# Choosing the biaxial strain in the (010) plane that gives LiNbBi2O6 (Pm) a wanted density

We look for the biaxial strain in the (010) plane at which LiNbBi2O6 (Pm) has a density of 6.20 g/cm³. A deviation of up to 0.01 g/cm³ is accepted. The calculations use PBEsol in VASP. The only settings that can be computed are 0, +1, +2 and +3 %.

We begin with a run at 0 %. This gives 6.35 g/cm³. The current value is too high. From physics, stretching a crystal usually lowers its density. The search therefore moves to +1 %. This run gives 6.27 g/cm³.

A straight line through the two latest runs suggests about +1.9 %. The run is made at +2 %, the closest available setting. It gives 6.20 g/cm³. The result falls inside the tolerance. The search is complete.